## Screening crystals that contain arsenic by volume per atom

Target: a volume per atom of 24.7 Å³, within 0.7 Å³. Candidates: 11 crystals that contain arsenic. Each is calculated in turn with optB88-vdW in CP2K 2026.2.

For every candidate the mean atomic mass is known in advance:

| candidate | mean atomic mass (u) |
|---|---|
| Ga2B3As5 (R3m) | 54.65 |
| Y4AsPS3 (P-6m2) | 61.97 |
| AlGa3As2P2 (Pm) | 55.99 |
| GaIn5As5P (P3m1) | 87.45 |
| AlAsN2 (P3m1) | 32.48 |
| In8SbAs6P (Cm) | 95.05 |
| NbAs (WC type) | 83.91 |
| LiRh2As (Heusler) | 71.92 |
| In2SbAs (R3m) | 106.58 |
| B2AsN (Cmm2) | 27.64 |
| GaAs (zinc blende) | 72.32 |

Earlier results for crystals that contain arsenic suggest that a higher mean atomic mass usually comes with a larger volume per atom. The search uses this.

The first candidate is AlGa3As2P2, with a volume per atom of 22.3 Å³. The last result is too low. A higher mean atomic mass points to Y4AsPS3 (61.97 u), which gives 25.0 Å³. The result lies within the tolerance, so this is the crystal being sought.